We screen 9 crystals of space group R3m for a minimum direct gap of 0.553 eV, with a tolerance of 0.090 eV. Each calculation uses rev-vdW-DF2 in VASP 6.6.1 and treats a single candidate. Before computing these properties, we relaxed each structure with r2SCAN. Each candidate is listed with its known mean atomic mass.

```
candidate    mean atomic mass (u)
AlGa3InP5                   50.58
Al3In2As2P3                 55.34
Zn5Te4Se                    91.63
Zn2CdHgS4                   71.50
Al5Sb3P2                    56.21
ScAlSb2O6                   41.15
Cd5Te4Se                   115.14
Ca2TeSe                     71.68
AlGa3InN5                   42.10
```

Previous results on crystals of space group R3m indicate that the minimum direct gap is mostly smaller where the mean atomic mass is higher. The search relies on this trend.

We start with Ca2TeSe, which gives 2.474 eV.

This exceeds the target. The next candidate has a higher mean atomic mass. We choose Cd5Te4Se, with 115.14 u, which yields 0.245 eV.

The result is too low. We therefore pick a crystal with a lower mean atomic mass: Zn5Te4Se, at 91.63 u. It gives 0.604 eV.

This crystal is therefore the one sought, and the search ends.